**Target minimum direct gap: a search across crystals that contain gallium**

I looked for a crystal among 14 crystals that contain gallium with a minimum direct gap of 5.1 eV, within 0.2 eV, calculating the minimum direct gap for one candidate at a time with PBEsol in VASP 6.6.1. Before these calculations, I relaxed all structures with LDA.

The table below gives the known mean atomic mass for every candidate.

```
candidate     structure  mean atomic mass (u)
AlGaInAs3          P3m1                    73
AlGa2Sb3           P3m1                    89
GaN           rock salt                    42
La2AlGaO6           R-3                    47
Ga4AsP3            Amm2                    56
Ga2InAs3           Imm2                    80
La2GaBO6          Fm-3m                    45
Al3GaO6              R3                    25
GaInN2             P3m1                    53
GaN            wurtzite                    42
ScAlGaInO6           R3                    35
La2ScGaO6           R-3                    49
AlGa2P3            P3m1                    43
GaN         zinc blende                    42
```

In earlier results for crystals that contain gallium, the ones whose mean atomic mass is higher mostly have a minimum direct gap that is smaller. This trend, which I apply only within crystals that contain gallium, guided the choice. Starting with La2ScGaO6, I obtain 4.4 eV. To raise the result, I turned to GaN (wurtzite), which has a lower mean atomic mass of 42 u. Its result is 2.1 eV. This does not follow the rule of thumb: GaN (wurtzite) lies further from the target. The mean atomic mass alone therefore does not decide the result, and I continued. Since the result falls short of the target, the next candidate has a lower mean atomic mass. I took Al3GaO6 (25 u) and obtained 5.2 eV. That is within the tolerance of the target, and I stopped the search at this crystal.